Among 8 crystals that contain germanium, we look for one whose density is 6.3 g/cm³, to within 0.3 g/cm³. Each candidate is calculated in turn with PBE, using VASP 6.6.1.

The mean atomic mass is already known for all candidates. It is listed in the following table.

```
candidate	mean atomic mass (u)
Ge2Sb2Se (P4/mbm)	93.6
Ca2Ge2N (P3m1)	47.9
MgGe3N (P3m1)	51.2
BaGeP4 (F-43m)	55.6
Hf2RuGe3 (P4/mmm)	112.7
MgGe2N3 (P3m1)	35.3
Ge2SnSe3 (P-3m1)	83.5
AlIr3Ge (Pm-3m)	135.3
```

In earlier results for crystals that contain germanium, the crystals whose mean atomic mass is higher mostly have a density that is higher. This trend guides the choice.

First we calculate Ca2Ge2N, which gives 3.9 g/cm³.

The value falls short, so we pick Ge2SnSe3, whose mean atomic mass is higher at 83.5 u. It yields 5.7 g/cm³.

By a linear estimate the target should lie at a mean atomic mass of about 95.4 u. No remaining candidate is closer than Ge2Sb2Se, at 93.6 u, and its result is 6.5 g/cm³.

Its result lies within the tolerance of the target, so this is the crystal sought, found after three runs.